You vary the share of In replaced by B for InP (zinc blende) until its transverse speed of sound comes to 2.656 km/s within 0.100 km/s. The calculations run in VASP with PBEsol. You can run the calculation only at 0, 25, 50, 75 and 100 %.

A first calculation at 25 % gives 2.954 km/s.

That is too high, and one run does not show which way to go, so the second run uses 50 %. It gives 3.419 km/s.

A straight line through the last two runs reaches the target at about 9 %. The nearest available setting is 0 %, which gives 2.610 km/s.

That meets the target within the tolerance. The search ends here, after three runs.